# Locating the biaxial strain in the (0001) plane at which Ta2Fe4O9 (P-3c1) attains a given mean nearest-neighbour distance

We sought the biaxial strain in the (0001) plane at which the mean nearest-neighbour distance of Ta2Fe4O9 (P-3c1) reaches 2.002 Å to within 0.001 Å, using PBE calculations in VASP. Runs are available at -1.5, -0.75, 0, +0.75 and +1.5 % and at no other settings.

An initial calculation at 0 % returned 1.996 Å. The current result was too low, and given that stretching a crystal usually moves its atoms apart, the appropriate next setting was +1.5 %. This run returned 2.008 Å. A straight line through the last two points reaches the target at about +0.75 %. The nearest available setting is +0.75 %, which gave 2.002 Å. With this value inside the tolerance, the search was concluded.

The runs set out above are listed again below, in the order in which they were completed.

| strain (%) | mean nearest-neighbour distance (Å) |
|---|---|
| 0 | 1.996 |
| 1.5 | 2.008 |
| 0.75 | 2.002 |